One at a time, candidates from 11 silicon-doped crystals are calculated with rev-vdW-DF2 in VASP until one shows a change in volume per atom of −1.9 %, within 0.1 %. From earlier calculations, the distances to the site's neighbours of the candidates are as follows.

```
candidate	crystal structure	defect	mean distance to neighbours (Å)
BAs	P6_3/mmc	Si-doped, cell of 48 atoms	1.94
BiBr3	C2/m	Si-doped, cell of 32 atoms	2.60
Ga3InSe3S	P3m1	Si-doped, cell of 32 atoms	2.33
GaBSbN	R3m	Si-doped, cell of 28 atoms	1.77
Bi4As2Se3	P-3m1	Si-doped, cell of 36 atoms	2.93
BP	P6_3/mmc	Si-doped, cell of 36 atoms	1.92
GaGe2SbTe5	P3m1	Si-doped, cell of 36 atoms	2.95
PtSe2	CdI2 type	Si-doped, cell of 27 atoms	2.46
Ge2Sb2Te5	P-3m1	Si-doped, cell of 36 atoms	2.98
BiI	C2/m	Si-doped, cell of 24 atoms	2.74
Sb2S3	Pnma	Si-doped, cell of 40 atoms	2.70
```

Previous results for silicon-doped crystals show distance to the site's neighbours and change in volume per atom mostly moving in opposite directions, those with a larger distance to the site's neighbours having a smaller change in volume per atom. This guides the selection.

1. Si-doped Bi4As2Se3 is taken first, with a result of −1.2 %.
2. This is too high, so a crystal with a larger distance to the site's neighbours comes next: Si-doped Ge2Sb2Te5, with a distance to the site's neighbours of 2.98 Å. It gives −1.8 %.

The result agrees with −1.9 % within the tolerance, which identifies this crystal as the one sought.